At which biaxial strain in the (010) plane does the strain normal to the plane of Nb2O5 (C2/m) reach 1.42 %, within 0.10 %? Calculations with r2SCAN in VASP 6.6.1 answer this. The available settings are -2, -1, +1 and +2 %, and no others can be run.

The first run, at −1 %, gives 0.69 %. The current result is too low, and a crystal that is stretched in a plane usually gets thinner across it. The search therefore continues with −2 %, which gives 1.43 %. That meets the target within the tolerance, so the search finishes with two runs.